The question for SrTiO3 (cubic perovskite) is at which strain along [111] under uniaxial stress its maximum zone-centre phonon frequency without LO shift reaches 595.4 cm⁻¹, within 3.0 cm⁻¹. We answer it with LDA calculations in VASP 6.6.1. The settings available for runs are -4.5, -3, -1.5 and 0 %, and only those.

At 0 %, the first result is 559.1 cm⁻¹.

Too low at the very first setting, which was already at the edge of the range. So the search can only continue on one side, and −1.5 % is the next stop. It returns 573.5 cm⁻¹.

The last step went the right way but not far enough, so we go further, to −3 %. It gives 587.6 cm⁻¹.

The straight line through the two most recent runs hits the target around −3.8 %. At −4.5 %, the nearest available setting, we get 601.1 cm⁻¹.

Between −4.5 % and −3 % the result crosses 595.4 cm⁻¹, but there is no setting in between, and neither end is close enough. We report −4.5 %, which gives 601.1 cm⁻¹. A linear estimate places the target near −3.9 %.